Finding the pressure at which HgTe (P3_221) reaches a given band gap

At which pressure does the band gap of HgTe (P3_221) reach 0.79 eV, within 0.01 eV? Calculations with r2SCAN in GPAW answer this. The calculations are limited to 0, 0.5, 1 and 2 GPa.

At 0 GPa, the starting value is 0.92 eV. With the first run at an extreme setting and its value too high, the search can only continue to one side. 1 GPa gives 0.72 eV. A straight line through the last two runs reaches the target near 0.65 GPa. The nearest available setting, 0.5 GPa, gives 0.79 eV. This lies close enough to the target of 0.79 eV, and the search is complete after three runs.